Identification of a crystal with a given minimum direct gap among crystals of space group F-43m that contain oxygen

The question addressed was which of 8 crystals of space group F-43m that contain oxygen attains a minimum direct gap of 2.1 eV, within 0.1 eV. The minimum direct gap was calculated successively for single candidates, using LDA with VASP. All structures had been relaxed previously, using PBE.

The mean atomic mass was available for every candidate in advance and is tabulated below.

| candidate | mean atomic mass (u) |
|---|---|
| BaCaYNbO6 | 46 |
| LiAlIr4O8 | 66 |
| BaCaYBiO6 | 57 |
| BaCaYSbO6 | 48 |
| LiGaIr4O8 | 70 |
| LiScIr4O8 | 68 |
| HfSiO4 | 45 |
| TlClO4 | 51 |

In earlier results for crystals of space group F-43m that contain oxygen, candidates with a higher mean atomic mass mostly showed a smaller minimum direct gap. The search is directed accordingly.

1. The search was started with BaCaYNbO6. Its minimum direct gap was found to be 2.9 eV.
2. A result above the target was obtained, so BaCaYSbO6 was selected, having a higher mean atomic mass of 48 u. The calculation gave 3.3 eV.
3. Against expectation, the value for BaCaYSbO6 lies further from the target. Evidently the mean atomic mass does not determine the outcome alone. The search was continued. Since the last result was too high, a candidate with a higher mean atomic mass was taken. For BaCaYBiO6 (57 u), 2.1 eV was obtained.

This crystal is therefore the one that was sought, and the search is ended.